The task is to find the thickness of a film with (10-10) faces at which the surface energy of AlN (wurtzite) reaches 2.327 J/m², within 0.002 J/m². Calculations with PBEsol in VASP answer it. The search is limited to 5.4, 8.1, 10.8 and 13.5 Å. Runs cannot be made at any other setting.

First run: at 13.5 Å, the value is 2.332 J/m². No setting lies past the one used first. That first value was too high. The search can therefore move in one direction only. It moves to 8.1 Å, which gives 2.308 J/m². The results at 8.1 Å and 13.5 Å bracket the target. So 10.8 Å, which lies between, is tried next. It gives 2.328 J/m². That is close enough to 2.327 J/m². No further runs are needed.